# Biaxial strain in the (010) plane required for a given volume per atom of Nb2Pd3Se8 (Pbam)

The target is a volume per atom of 23.1 Å³ for Nb2Pd3Se8 (Pbam), to within 0.1 Å³. The setting varied is biaxial strain in the (010) plane, and each run uses PBE in the unnamed code. Of all possible settings, only -3.6, -2.4, -1.2 and 0 % are covered by calculations.

At 0 %, the starting point, the result is 24.3 Å³. It is known that stretching a crystal usually gives it more volume. With the current value too high, the next run uses -1.2 % and yields 23.9 Å³.

A straight line through the last two runs reaches the target at about -3.6 %. The nearest available setting is -3.6 %, which gives 23.1 Å³. That result meets the target of 23.1 Å³ within the tolerance, so no further runs are needed.